At which pressure does the mean nearest-neighbour distance of Al2NiRh (P4/mmm) reach 2.5387 Å, within 0.0010 Å? This is determined here through PBE calculations in VASP 6.6.1. The runs were restricted to 0, 1.5, 3, 4.5 and 6 GPa, and no other settings can be evaluated.

Starting at 3 GPa, the value obtained is 2.5246 Å. At this stage the result is too low. It is known that pressure usually brings the atoms closer together. The search therefore moves to 0 GPa, where the value is 2.5391 Å. The search is complete after two runs: 0 GPa gives 2.5391 Å, meeting the target.